# Finding the strain along [001] under uniaxial stress that gives LaAl4Co (Pmma) a chosen mean nearest-neighbour distance

For LaAl4Co (Pmma), the mean nearest-neighbour distance is to reach 2.5363 Å, within 0.0005 Å. The strain along [001] under uniaxial stress needed for this is found with PBEsol calculations in CP2K 2026.2. The calculations cover only the settings -2.4, -1.6, -0.8 and 0 %.

At 0 %, the first run gives 2.5431 Å. The result so far is too high. Since stretching a crystal usually moves its atoms apart, the next setting is -0.8 %. It gives 2.5398 Å.

A straight line through the last two points crosses the target at about -1.65 %. The run at -1.6 %, the nearest setting, gives 2.5364 Å. The result is close enough to the target. The search took three runs.

Every run described so far appears in the table below, in the order in which it was done.

| strain (%) | mean nearest-neighbour distance (Å) |
|---|---|
| 0 | 2.5431 |
| -0.8 | 2.5398 |
| -1.6 | 2.5364 |